We wish to identify which of 10 crystals that contain nickel comes within 10.0 K of a Debye temperature of 619.6 K. Each candidate is calculated separately in VASP with PBEsol.

Earlier calculations have already given the mean nearest-neighbour distance of every candidate. These values are collected in the following table.

\begin{tabular}{lrr}
\hline
candidate & structure & mean nearest-neighbour distance (Å) \\
\hline
Mg4Ni3AgSb4 & P-43m & 2.627 \\
Ba2NiWO6 & Fm-3m & 2.127 \\
TiNiSi & half-Heusler & 2.388 \\
LuNiP & half-Heusler & 2.508 \\
MnFeNi & P3m1 & 2.368 \\
Sc2NiPdSb2 & P-4m2 & 2.648 \\
FeNiSb & half-Heusler & 2.495 \\
In3Ni2Au & Cmmm & 2.648 \\
Ni3Sn & Cu3Au type & 2.601 \\
NiAs2O6 & P-31m & 1.875 \\
\hline
\end{tabular}

It helps to know a trend seen in earlier results for crystals that contain nickel: a larger mean nearest-neighbour distance usually comes with a lower Debye temperature. We rely on this trend when picking candidates. A first calculation is made for Ni3Sn. The result is 430.4 K. This is too low, so we next choose a crystal with a smaller mean nearest-neighbour distance: MnFeNi, whose mean nearest-neighbour distance is 2.368 Å. It gives 602.0 K. Because this is too low, the next run is for Ba2NiWO6, a crystal with a smaller mean nearest-neighbour distance (2.127 Å). It yields 435.7 K. The value for Ba2NiWO6 lies further from the target than before, so the mean nearest-neighbour distance cannot be the only consideration. We nevertheless continue with the search. We are below the target, so we look for a smaller mean nearest-neighbour distance. The choice falls on NiAs2O6, with 1.875 Å, which gives 615.2 K. Since the value lies within the tolerance, this is the crystal we set out to find. In total the search required four runs.